This search goes through 9 crystals of space group P4/mmm to find one with a maximum zone-centre phonon frequency without LO shift of 255.70 cm⁻¹, within 20.00 cm⁻¹. The maximum zone-centre phonon frequency without LO shift is calculated with PBEsol in the unnamed code, one candidate at a time.

The table below collects the volume per atom for all candidates, known from earlier calculations.

```
candidate  volume per atom (Å³)
In4NiCu                  19.709
TaCo2Rh                  12.510
Fe6AuPt                  12.609
LaLuAl2O6                10.240
TiAlBi2O6                11.370
Al2RhMo                  14.020
AgMo3                    15.727
Ti4CN3                    9.433
TiSnPb2O6                12.789
```

Among crystals of space group P4/mmm, those with a larger volume per atom have mostly shown a lower maximum zone-centre phonon frequency without LO shift in earlier results. That rule guides the choice here.

To start, we calculate LaLuAl2O6 and obtain 789.30 cm⁻¹. That is too high, so next is a crystal with a larger volume per atom: AgMo3, at 15.727 Å³. It gives 255.61 cm⁻¹. This is the crystal we were looking for, so the search is finished.